Using PBE0+D3(BJ) in the unnamed plane-wave code, the band gap of 12 crystals that contain nitrogen is calculated one at a time until one comes to 2.347 eV, within 0.060 eV. These values were computed on structures that had already been relaxed with PBEsol.

Below, each candidate is listed with its mean atomic mass, which was known beforehand.

| candidate | structure | mean atomic mass (u) |
|---|---|---|
| Y3Al2GaIn2N8 | Cm | 45.8 |
| YSc3Al4In4N12 | P3m1 | 40.0 |
| Hf2N2O | C2/m | 80.2 |
| YAlInN3 | P3m1 | 45.5 |
| ScInN2 | Imma | 46.9 |
| YScAl2In2N6 | Pm | 41.8 |
| Y3ScAl4In4N12 | P3m1 | 43.6 |
| AlN | rock salt | 20.5 |
| Sc2Ga5InN8 | P-42m | 41.6 |
| WN2 | P-6m2 | 70.6 |
| ScInN2 | P4/mmm | 46.9 |
| ScInN2 | R-3m | 46.9 |

Earlier results for crystals that contain nitrogen show that those with a higher mean atomic mass mostly have a smaller band gap, so I used that to guide the choice.

First came ScInN2 (R-3m). Its band gap came out at 3.832 eV.

The result lies above the target. The next candidate was WN2, with a higher mean atomic mass of 70.6 u, and it gave 2.367 eV.

Since that is close enough to 2.347 eV, this crystal is the one the search was meant to find, and the search ends after two runs.